A search over the pressure for a desired maximum zone-centre phonon frequency without LO shift in BeSe (zinc blende)

At which pressure does the maximum zone-centre phonon frequency without LO shift of BeSe (zinc blende) come to 591.7 cm⁻¹, within a tolerance of 6.0 cm⁻¹? Calculations with MACE-MPA-0+D3(BJ), carried out in MACE 0.3.16, are used to answer this. Runs were possible at 0, 5, 10 and 20 GPa only, and the discussion below is confined to these settings.

Beginning at 0 GPa, the first run returns 478.1 cm⁻¹. With the initial run placed at the end of the range and its result lying below the target, every remaining candidate setting lies on a single side. Of these, 5 GPa is taken next, and it gives 510.2 cm⁻¹. Linear estimation from the two latest runs suggests a setting of about 17.7 GPa. The nearest available choice, 20 GPa, is calculated next and yields 590.1 cm⁻¹. As this value is within the tolerance of the target, the search is concluded, having required three runs in total.

The runs described above are collected in the table below, in the order in which they were carried out.

```
pressure (GPa)  max. phonon at Γ, no LO shift (cm⁻¹)
0                                              478.1
5                                              510.2
20                                             590.1
```